It was to be found at which pressure the band gap of HfSnSO2 (P4/mmm) comes to 1.16 eV, within 0.01 eV. For this, calculations were run with HSE06@PBE in GPAW. The crystal structures had been relaxed with r2SCAN before these calculations were made. No runs can be made at settings other than 0, 2, 4 and 6 GPa.

A value of 1.12 eV was obtained from the first run, at 6 GPa. Since the first run already used an extreme setting and its value came out too low, the search could only continue in one direction. The next run was made at 4 GPa, which gave 1.16 eV. The target of 1.16 eV is met within the tolerance, so no further runs were needed.